The question is at which strain along [0001] under uniaxial stress the volume per atom of AlBSbP (P3m1) reaches 19.38 Å³, within 0.02 Å³, and PBEsol calculations in Quantum ESPRESSO 7.5 are used to find it. We can run the calculation at 0, +0.8, +1.6 and +2.4 % and at no other setting.

The search begins at 0 %, which gives 19.27 Å³. Because stretching a crystal usually gives it more volume, a result that is too low points toward +1.6 %. Running that setting gives 19.49 Å³. From a straight line through the last two runs, the target should be met at around +0.80 %. The closest setting is +0.8 %, and it gives 19.38 Å³. The result is within the tolerance, which ends the search after three runs.